The question here is at which strain along [0001] under uniaxial stress the density of MgZn4SeS4 (R3m) reaches 3.814 g/cm³, within 0.006 g/cm³. It is answered with PBE calculations in VASP 6.6.1. Calculations for this entry are available only at 0, +1.5, +3 and +4.5 %.

A first calculation at 0 % returns 3.825 g/cm³. So far the result is too high. It is known that stretching a crystal usually lowers its density, so +3 % is the natural next step, and it gives 3.765 g/cm³.

With the target bracketed by the runs at 0 % and +3 %, a setting in between, +1.5 %, is chosen, and it yields 3.796 g/cm³. Between the neighbouring settings 0 % and +1.5 % the result passes the target of 3.814 g/cm³, but neither of them lands within the tolerance. The best available is 0 %, which gives 3.825 g/cm³, and a straight line drawn between the two results meets the target at about +0.6 %.